Using PBE in GPAW, we searched for the thickness of a film with (110) faces that brings the band gap of CdS (zinc blende) to 1.732 eV, with a tolerance of 0.020 eV. Only the settings 6.3, 10.5, 14.6 and 18.8 Å were available for runs, and no values between them have been computed.

We began at 10.5 Å and obtained 1.547 eV. Since the value was below the target and one run alone gave no indication of direction, we tried 14.6 Å next and obtained 1.414 eV.

The direction turned out to be wrong, so the following run went the other way, to 6.3 Å, where we found 1.738 eV. That is close enough to the target of 1.732 eV, and no further runs were needed.